Screening crystals of space group P6/mmm that contain zinc by formation energy

The search looks among 9 crystals of space group P6/mmm that contain zinc for one with a formation energy of -0.328 eV/atom ± 0.006 eV/atom. Candidates are calculated one by one with PBEsol in VASP. Values of volume per atom from earlier calculations are available for all candidates and are shown in the following table.

| candidate | volume per atom (Å³) |
|---|---|
| CaZn9Co2 | 14.59 |
| LaZn3Si2 | 17.67 |
| ScZn5 | 15.43 |
| LiZn2 | 14.34 |
| YZn5 | 16.25 |
| CaZn2 | 20.88 |
| Hf4Zn3 | 17.71 |
| LaZn5 | 17.42 |
| LaZn2 | 21.46 |

Among crystals of space group P6/mmm that contain zinc, a larger volume per atom has mostly gone with a lower formation energy in earlier results, and the search uses this as a guide.

We start with ScZn5: -0.226 eV/atom. Since the value is above the target, the next candidate has a larger volume per atom: LaZn3Si2 at 17.67 Å³, giving -0.217 eV/atom. The result for LaZn3Si2 moved away from the target, against the rule of thumb, so the volume per atom is not all that counts. The search continues. Since the value is above the target, the next candidate has a larger volume per atom: CaZn2 at 20.88 Å³, giving -0.251 eV/atom. Above target, so the search moves to LaZn2, with a larger volume per atom (21.46 Å³), and obtains -0.325 eV/atom. With this result the crystal in question is found, after four runs.